We look for a maximum zone-centre phonon frequency without LO shift of 162 cm⁻¹, within 30 cm⁻¹, among 11 crystals of three elements. Each candidate is calculated in turn with PET-OMat-S in UPET. The mean nearest-neighbour distance of each candidate is known from earlier calculations:

```
candidate         mean nearest-neighbour distance (Å)
GeSnPb3 (R3m)                                  2.8421
IrMoO5 (Amm2)                                  1.8995
InAuPd2 (P3m1)                                 2.7828
NiCu3Pt (P3m1)                                 2.4299
Nb3VC2 (P3m1)                                  2.1549
NbVO4 (I4_1md)                                 1.9939
ZrGeH3 (Cmcm)                                  1.9108
Co5Ni4Ag (P3m1)                                2.4644
Ti3SiN2 (Amm2)                                 2.1020
LuCd2Pt (P4/mmm)                               2.9138
TaCuS3 (Amm2)                                  2.3728
```

To choose among the candidates, we use what earlier results show for crystals of three elements: a larger mean nearest-neighbour distance mostly comes with a lower maximum zone-centre phonon frequency without LO shift.

First calculated: ZrGeH3, giving 1388 cm⁻¹.

Since the value lies above the target, we take GeSnPb3, whose mean nearest-neighbour distance is larger at 2.8421 Å. Its result is 183 cm⁻¹.

This crystal is the one that was looked for, so the search stops here.